**Crystals of space group Fd-3m: picking a crystal by its formation energy**

Among 12 crystals of space group Fd-3m, you look for a formation energy of −1.668 eV/atom, with a tolerance of 0.080 eV/atom. The calculations run one by one in the unnamed plane-wave code with PBE.

Earlier calculations give the mean nearest-neighbour distance for every candidate. We collect these values in the following table.

```
candidate	mean nearest-neighbour distance (Å)
Ti2C	2.106
Ge3N4	1.945
MnO2	1.919
LiReO4	1.798
Ga3O4	2.051
NaAu	2.990
La2Hf2O7	2.170
FeCo	2.526
CsS2O6	1.900
Nb2C	2.186
LiAl	2.752
Ge3As4	2.552
```

Among crystals of space group Fd-3m, those with a larger mean nearest-neighbour distance mostly have a higher formation energy in earlier results, and this guides our choice.

1. The search begins with NaAu. The calculation yields a formation energy of −0.294 eV/atom.
2. Too high, so you choose FeCo, whose mean nearest-neighbour distance is smaller at 2.526 Å. The calculation gives 0.061 eV/atom.
3. The rule of thumb fails for FeCo, whose result lies further from the target. Other factors besides the mean nearest-neighbour distance matter, and the search continues. Since the value exceeds the target, MnO2 comes next, with a smaller mean nearest-neighbour distance of 1.919 Å. It gives −1.638 eV/atom.

The value is close enough to −1.668 eV/atom, so this crystal is the answer.